I searched for the biaxial strain in the (010) plane at which the density of Pb2TeSe (Pm) is 7.6 g/cm³, give or take 0.1 g/cm³, using PET-MAD-S 1.6 in UPET. The setup allows runs at -3, -1.5, 0, +1.5 and +3 %, but not at any other setting.

The run at 0 % came first, with 8.0 g/cm³. With the current value too high, and given that stretching a crystal usually lowers its density, the sensible next step was +1.5 %. It produced 7.8 g/cm³.

A straight line through the last two runs reaches the target at about +3.0 %. The nearest setting available is +3 %, which gave 7.6 g/cm³. That was close enough, so the search ended after three runs.